# Search over pressure for a target volume per atom of WAsO4 (I4_1/a)

For WAsO4 (I4_1/a), I searched for the pressure that brings the volume per atom to 11.077 Å³ ± 0.070 Å³. All runs used PBEsol in VASP 6.6.1. Calculations can be carried out at 0, 2, 4 and 8 GPa and at no other setting.

The first run, at 8 GPa, gave 9.761 Å³. At this point the result is too low. I know that pressure lowers the volume per atom, so the next setting to try is 4 GPa. It gave 10.607 Å³. A straight line through the last two runs reaches the target at about 1.8 GPa. The nearest available setting is 2 GPa, which gave 10.850 Å³. The linear estimate from the two latest runs is 0.1 GPa. Taking the nearest setting, 0 GPa, I obtained 11.108 Å³. The result lies within the tolerance of the target, so no further runs are needed.